### Tuning the maximum zone-centre phonon frequency without LO shift of InN (wurtzite) by varying the biaxial strain in the (0001) plane

We sought the biaxial strain in the (0001) plane at which the maximum zone-centre phonon frequency without LO shift of InN (wurtzite) reaches 543 cm⁻¹, within 2 cm⁻¹. The maximum zone-centre phonon frequency without LO shift was calculated with PBEsol in GPAW. Only 0, +0.75, +1.5 and +2.25 % are available as settings for the runs.

A first calculation at 0 % yields 561 cm⁻¹. The first run, at one end of the range of settings, gave a value above the target. All remaining settings lay on one side of it. We therefore ran +0.75 % next, which gave 553 cm⁻¹. The linear estimate is +1.69 %. The nearest setting we can use is +1.5 %. It gives 546 cm⁻¹. The target was not yet reached, so we went on to +2.25 %. It gives 538 cm⁻¹. +1.5 % and +2.25 % are adjacent settings, and the target of 543 cm⁻¹ falls between their results. Neither result lies within the tolerance. The search therefore ends without a match. The nearest result is 546 cm⁻¹, from +1.5 %. By linear interpolation, the target would be reached near +1.78 %.